For HfTiSi2S8 (I-4m2), the mean nearest-neighbour distance depends on the strain along [100] under uniaxial stress. The aim is a mean nearest-neighbour distance of 2.1835 Å, within 0.0008 Å. We calculate it with PBEsol in the unnamed plane-wave code. The choice of setting is limited. A run can be made at -2.25, -1.5, -0.75 and 0 % only.

At 0 %, the starting point, the value is 2.1936 Å. So far the result is too high. It is known that stretching a crystal usually moves its atoms apart. The search therefore moves to -0.75 %. The value there is 2.1894 Å.

A linear estimate from the last two results points to about -1.80 %. We take the closest setting, -1.5 %, and obtain 2.1853 Å. The value approached the target without reaching it. We therefore go on to -2.25 %, which yields 2.1812 Å. The settings -2.25 % and -1.5 % are neighbours, and the target of 2.1835 Å lies between their results. Neither result is within the tolerance. The closest is -1.5 %, with 2.1853 Å. A straight line between the two results reaches the target at about -1.83 %.